Using rSCAN in GPAW 26.7.0, I calculate the density of states near the Fermi level of one candidate at a time until one of 12 crystals that contain tungsten reaches 0.66 states/eV per atom, within 0.02 states/eV per atom. All structures come from an earlier relaxation with r2SCAN. The table below gives the mean atomic mass of each candidate, which is known in advance.

```
candidate         structure  mean atomic mass (u)
TaNb3W4                Cmmm                149.38
V3WSi2Ge2                Pm                 67.26
HfWSi2Ge2                C2                 93.96
CaWO3      cubic perovskite                 54.38
TaWSi2Ge2                C2                 94.37
Ti2WSi6                C222                 49.79
TaNbWMoN4              Pmm2                 76.21
PtRuW2                 Pmm2                165.96
Ta5W3                  Cmm2                182.03
NbAl6W                 Cmmm                 54.83
NbW                   Fd-3m                138.37
TaWSi3Ge                 Cm                 86.95
```

Among crystals that contain tungsten, a higher mean atomic mass mostly goes with a higher density of states near the Fermi level, as earlier results show. This tells me which candidate to try.

My first calculation is for CaWO3, and it gives 0.32 states/eV per atom. To bring the value up, I go to a crystal with a higher mean atomic mass: NbW (138.37 u). It gives 0.65 states/eV per atom. This is the crystal I was looking for, so the search ends here.